This section finds the biaxial strain in the (001) plane giving Y2C3N6 (C2/m) a density of 3.389 g/cm³, within 0.010 g/cm³, using PET-OMat-S calculations in UPET 0.3.1. No runs are provided outside the set -2.4, -1.2, 0, +1.2 and +2.4 %.

Starting value: 3.462 g/cm³ at 0 %.

+1.2 % is chosen next. The value so far is too high, and stretching a crystal usually lowers its density. The run with +1.2 % gives 3.395 g/cm³.

The result matches 3.389 g/cm³ within the tolerance. The search ends after two runs.